For Si5SnC6 (Cm), we look for the share of Si replaced by Ge at which the band gap comes to 1.305 eV, allowing 0.020 eV either way. We use PBEsol in GPAW for each calculation. We can only run the calculations at the following settings: 0, 20, 60, 80 and 100 %. Values in between are not available.

At 20 %, the first calculation gives 0.887 eV. Too low. To see which way the value moves, we need a second run, this time at 0 %. It gives 0.816 eV. We went the wrong way with the last step, so we switch to the other side and run at 80 %. This gives 1.175 eV. Since the last step helped but fell short, the next run goes further, to 100 %. It gives 1.305 eV. Good, that lies within the tolerance of the target value. The search ends here.